## Picking a crystal by its minimum direct gap among crystals of space group Cm that contain oxygen

Which of these 11 crystals of space group Cm that contain oxygen has a minimum direct gap of 3.734 eV, within 0.060 eV? We calculate the minimum direct gap one candidate at a time with HSE06@PBE in GPAW 26.7.0. We used structures already relaxed with rev-vdW-DF2 and did not relax them again. Listed below is the known mean atomic mass for each of the candidates.

```
candidate	mean atomic mass (u)
ZnCdGe2O4	48.38
Sn7PbO8	72.89
MgGe2SnO4	44.03
Ge3Sn5O8	58.71
Mg3GeO4	26.19
CdSn3O4	66.57
MgGeSn2O4	49.79
SnPbO2	89.48
Tl6SbPO6	105.36
GeSn7O8	64.47
MgSn3O4	55.55
```

We can use what is known for crystals of space group Cm that contain oxygen. In earlier results, those with a higher mean atomic mass mostly had a smaller minimum direct gap, so that is how we pick.

Starting with CdSn3O4, we get 1.634 eV. Too low, which points to a lower mean atomic mass. Mg3GeO4, at 26.19 u, gives 3.723 eV. So this crystal is the one we were looking for.